This brief searches 11 nitrogen vacancies in crystals that contain nitrogen for a defect formation energy of 2.0 eV within 0.1 eV. Candidates are calculated one by one with PET-OMat-S in UPET. The table sets out the outward shift of the neighbours of every candidate, as known from earlier calculations.

| candidate | crystal structure | defect | mean outward shift of neighbours (Å) |
|---|---|---|---|
| Li16Nb2N8O | R-3 | N vacancy (site 1 of 2), cell of 26 atoms | 0.1 |
| GaIn3AsN3 | P3m1 | N vacancy (next to 3 Ga and 1 In), cell of 31 atoms | 0.0 |
| Sc4Al3GaN8 | Pm | N vacancy (next to 2 Ga and 4 Sc), cell of 31 atoms | 0.0 |
| Si2GeN4 | R3m | N vacancy (site 3 of 4), cell of 27 atoms | 0.0 |
| Zr2HfN3 | P-3m1 | N vacancy (next to 3 Hf and 3 Zr), cell of 23 atoms | 0.0 |
| Ta4CN | P-3m1 | N vacancy, cell of 23 atoms | 0.0 |
| Hf4CN2 | I-4m2 | N vacancy (site 1 of 2), cell of 34 atoms | 0.1 |
| Si3Ge3N8 | R3 | N vacancy (next to 3 Ge), cell of 27 atoms | −0.1 |
| Hf4CN3 | R-3m | N vacancy (site 1 of 2), cell of 31 atoms | 0.0 |
| Sc3AlN4 | P2/m | N vacancy (site 6 of 6), cell of 31 atoms | 0.1 |
| Hf2CN | P4/mmm | N vacancy, cell of 31 atoms | 0.1 |

Earlier results for nitrogen vacancies in crystals that contain nitrogen show that those with a larger outward shift of the neighbours mostly have a higher defect formation energy, which guides the choice.

1. The search starts with the N vacancy in Ta4CN, which gives 2.5 eV.
2. As the value is above the target, the N vacancy in Si3Ge3N8 is chosen next for its smaller outward shift of the neighbours of −0.1 Å. It yields 2.0 eV.

This crystal is the one sought, and the search ends.